**Setting the transverse strain of NbP (I4_1md) by strain along [001] under uniaxial stress**

This search finds the strain along [001] under uniaxial stress that gives NbP (I4_1md) a transverse strain of -0.43 %, within 0.05 %. Each run is a PBEsol calculation in GPAW 26.7.0. Calculations are available only at -2, -1, +1 and +2 %.

The first run, at -1 %, gives 0.25 %. So far the result is too high. Because a crystal that is stretched in one direction usually shrinks across it, the search moves to +1 %. The result there is -0.27 %. Drawing a straight line through the last two points puts the target near +1.6 %. At +2 %, the nearest available setting, the value is -0.52 %. No available setting reaches -0.43 % within tolerance. The target lies between the results for +1 % and +2 %, and +2 % is the closer, at -0.52 %. A linear estimate places the target at about +1.6 %.